Calculations with PBEsol in Quantum ESPRESSO are made, candidate by candidate, to find which of 14 crystals of space group P3m1 reaches an effective hole mass of 3.221 mₑ within 0.040 mₑ. The band gap of each candidate is known from earlier calculations and is listed below.

```
candidate	band gap (eV)
Mg3BeO4	3.934
ZrHfGeO6	2.168
GaB3P2N2	0.551
Ga2B2PN3	0.804
KAgB2H8	3.187
YAl4BN6	2.050
Mg3Zn2CdSe6	1.206
Mg3Se2S	2.555
Ga3In3AsP5	0.567
ScAl2Ga3P6	1.042
RbLiS2	1.350
Zn2BeS3	2.745
CaZn3S4	1.917
AlBP2	0.294
```

A trend is known from earlier results for crystals of space group P3m1: a larger band gap mostly goes with a larger effective hole mass. It is applied here to guide the choice.

The effective hole mass of Mg3Se2S, taken first, comes out as 0.576 mₑ. A larger band gap is sought because the last value is too low. The candidate KAgB2H8 (3.187 eV) is taken and gives 0.805 mₑ. As the last value lies below the target, Mg3BeO4, with a larger band gap of 3.934 eV, follows. It yields 3.231 mₑ. The crystal sought is thereby found, and no further candidates are examined.